### A target shear modulus among crystals that contain gold

There are 11 candidates, all crystals that contain gold. The goal is a shear modulus of 16.0 GPa, with a tolerance of 0.8 GPa. Calculations use PET-MAD-S 1.6 in UPET, one crystal at a time. Each candidate has a volume per atom from earlier calculations. These are listed below.

| candidate | volume per atom (Å³) |
|---|---|
| AuPdSn8 (C222) | 24.883 |
| InAg2Au (P-3m1) | 18.794 |
| Au2S (Pn-3m) | 24.810 |
| Zr3HfIn6Au6 (I-42m) | 19.925 |
| In2AuSn2Sb (R3m) | 27.467 |
| NaAu2 (cubic Laves) | 20.300 |
| Zn2Au3 (R-3m) | 16.484 |
| InAu3Bi4 (P-3m1) | 27.123 |
| AgAu3 (Cu3Au type) | 17.687 |
| InAuSe2 (P3m1) | 28.083 |
| Au2PdPt (P2/m) | 16.276 |

Earlier results for crystals that contain gold show a trend. Those with a larger volume per atom mostly have a lower shear modulus. This guides the choice.

Candidate one is AgAu3. Result: 23.4 GPa. The result is too high. Next is NaAu2, with a larger volume per atom (20.300 Å³). It gives 27.6 GPa. The rule of thumb fails for NaAu2. The result moved away from the target. The volume per atom is only a partial guide. Since the value is too high, the next crystal needs a larger volume per atom. InAu3Bi4 has a volume per atom of 27.123 Å³. Its calculated value is 15.6 GPa. This is the crystal sought. The search ends after three runs.